Searching crystals that contain indium for a chosen density

Which of 13 crystals that contain indium had a density of 5.056 g/cm³, within 0.080 g/cm³? The density was calculated for one candidate at a time with GFN1-xTB in tblite. Each candidate's mean atomic mass was already available and is listed below.

```
candidate   structure  mean atomic mass (u)
Ga2InAs2P        P3m1                 72.51
In5As2P3           C2                 81.69
In8As7P            Pm                 92.12
Al2InAs2P        P3m1                 58.27
Ga3InAs4          R3m                 77.96
GaIn6As6P         R3m                 88.51
GaIn3AsP3         R3m                 72.75
Al3In2P5         Imm2                 46.55
AlInAsP3         P3m1                 51.61
AlGa3In2P6       P3m1                 54.30
Al2GaInBP5        R3m                 40.42
In5AsP4          Imm2                 77.29
Al2GaInP4          P1                 45.30
```

The choice of candidates drew on a pattern seen earlier in crystals that contain indium: where the mean atomic mass was higher, the density was mostly higher as well.

The search began with AlInAsP3, which gave 3.852 g/cm³.

Since the value was below the target, In5AsP4 was tried next, with a higher mean atomic mass of 77.29 u. The result was 4.777 g/cm³.

A straight line through the last two results put the target at a mean atomic mass of about 85.04 u. Of the remaining candidates, In5As2P3 came nearest, with 81.69 u, and it gave 5.005 g/cm³.

This was the crystal in question, since its value lay within the tolerance of the target.